Screening silver-doped crystals by change in volume per atom

Calculations with the unnamed code, using LDA, are performed candidate by candidate in order to find which of 11 silver-doped crystals has a change in volume per atom of 0.44 %, within 0.10 %.

The table below lists the distance to the site's neighbours of each candidate, taken from calculations carried out previously.

```
candidate   crystal structure                      defect  mean distance to neighbours (Å)
TiCoNiSi6                I4mm  Ag-doped, cell of 36 atoms                             2.48
Co3Pd                    Pmm2  Ag-doped, cell of 32 atoms                             2.55
ZnCu2GeSe4                I-4  Ag-doped, cell of 32 atoms                             2.53
MgSc4Al2Cd               R-3m  Ag-doped, cell of 32 atoms                             2.89
AlCu                     C2/m  Ag-doped, cell of 30 atoms                             2.62
Na2Au                  I4/mcm  Ag-doped, cell of 24 atoms                             3.33
Co2Ni2Pd                 I4mm  Ag-doped, cell of 25 atoms                             2.59
ZnCdTeSe                  R3m  Ag-doped, cell of 28 atoms                             2.64
AuSb2                    Pa-3  Ag-doped, cell of 24 atoms                             2.75
MnFeNiPt                 P4mm  Ag-doped, cell of 32 atoms                             2.63
Ti3IrSi4                   Pm  Ag-doped, cell of 32 atoms                             2.62
```

The choice is guided by earlier results for silver-doped crystals, in which the change in volume per atom is mostly smaller where the distance to the site's neighbours is larger.

We begin with Ag-doped ZnCdTeSe, which gives −0.21 %. This is too low, so a crystal with a smaller distance to the site's neighbours is taken next: Ag-doped Co3Pd, whose distance to the site's neighbours is 2.55 Å. It gives 0.45 %. This is the crystal that was sought, and the search ends after two runs.